There are 12 crystals of three elements to choose from. We want one with a maximum zone-centre phonon frequency without LO shift of 508.9 cm⁻¹, give or take 20.0 cm⁻¹. Each candidate is calculated in turn with PET-OMat-S in UPET 0.3.1.

For each candidate, the bulk modulus comes from earlier calculations. They are listed here.

| candidate | bulk modulus (GPa) |
|---|---|
| VMnC (I-4m2) | 125 |
| K6ZnTe4 (P6_3mc) | 15 |
| NiIrSi4 (R-3m) | 157 |
| Sc4Al3N7 (Cm) | 206 |
| InNi2Sb (Pmma) | 104 |
| Ni4SiGe3 (P2_1/m) | 139 |
| MnAl2Ni3 (P4/mmm) | 154 |
| NbGaPt (half-Heusler) | 156 |
| NbAl10Mo (R-3) | 106 |
| PdPtSn8 (C222) | 50 |
| TiAl2Co (Pmn2_1) | 127 |
| SrTiO3 (cubic perovskite) | 169 |

A rule of thumb guides the next pick. In earlier results for crystals of three elements, those with a higher bulk modulus mostly have a higher maximum zone-centre phonon frequency without LO shift.

First up is Ni4SiGe3, with a maximum zone-centre phonon frequency without LO shift of 366.5 cm⁻¹.

To bring the value up, we need a higher bulk modulus. SrTiO3 has 169 GPa and gives 508.8 cm⁻¹.

That matches the target of 508.9 cm⁻¹. The search ends here, after two runs.